### A search for a set ionisation energy across films that contain sulfur

We search 15 films that contain sulfur for an ionisation energy of 4.6 eV within 0.1 eV, running LDA in CP2K 2026.2 on one candidate after another.

The table below lists the mean nearest-neighbour distance of each candidate from earlier calculations.

```
candidate        crystal structure    film  mean nearest-neighbour distance (Å)
Al2CS(11-20)                   R3m   6.9 Å                                 1.97
CaSO4(100)                    Cmcm   3.5 Å                                 1.62
Ge3TeSeS(010)                   Cm   7.9 Å                                 2.52
Zn3Hg2SeS4(010)               Imm2   4.0 Å                                 2.29
Sc2GeS4(100)                 I-4m2   5.2 Å                                 2.41
SnPb2S3(010)                  Immm   8.8 Å                                 2.79
BiSbTe2S(010)                   Pm   6.3 Å                                 2.71
Cd2HgTe2S(010)                Imm2   6.7 Å                                 2.63
SnPbTeS(11-20)                 R3m   8.6 Å                                 2.73
HgSO4(100)                  Pmn2_1   6.6 Å                                 1.61
GaInSeS(100)                Pmn2_1   7.7 Å                                 2.38
MgZnSeS(11-20)                P3m1   6.1 Å                                 2.34
Pb2SeS(11-20)                  R3m   4.2 Å                                 2.69
CdS(10-10)               NiAs type  13.2 Å                                 2.67
AlTlSeS(11-20)                 R3m   7.3 Å                                 2.50
```

Earlier results for films that contain sulfur show that a larger mean nearest-neighbour distance mostly goes with a lower ionisation energy. This guides the choice of the next candidate. We start with Pb2SeS(11-20), which gives 5.0 eV. That is too high, so the next candidate has a larger mean nearest-neighbour distance: SnPb2S3(010), at 2.79 Å. It gives 4.3 eV. The linear estimate from the last two results points to a mean nearest-neighbour distance near 2.75 Å. We take SnPbTeS(11-20) (2.73 Å), the nearest of those left, and get 4.8 eV. The search ends without a match. The results so far and the search rule put the wanted crystal at a mean nearest-neighbour distance between 2.73 Å and 2.79 Å, but no untried candidate falls in that range. The closest result belongs to SnPbTeS(11-20), at 4.8 eV.